### Tuning the density of ScAg4 (I4/m) by pressure

For ScAg4 (I4/m), the pressure is varied until the density comes to 9.47 g/cm³ within 0.03 g/cm³. Method: PBEsol, program: SIESTA. No settings other than 0, 2, 4, 6 and 8 GPa can be run.

Run 1, at 0 GPa: 9.26 g/cm³.
The value so far is too low. Since pressure raises the density, the next setting was taken on the side this indicates: 4 GPa, which gave 9.55 g/cm³.
The last two runs, joined by a straight line, put the target near 2.9 GPa. At 2 GPa, the nearest available setting, 9.41 g/cm³ is obtained.
No setting meets the tolerance. The target of 9.47 g/cm³ lies between the results for 2 GPa and 4 GPa, which are neighbouring settings, but neither result is close enough. The closest is 2 GPa, with 9.41 g/cm³. A straight line between the two results reaches the target at about 2.9 GPa.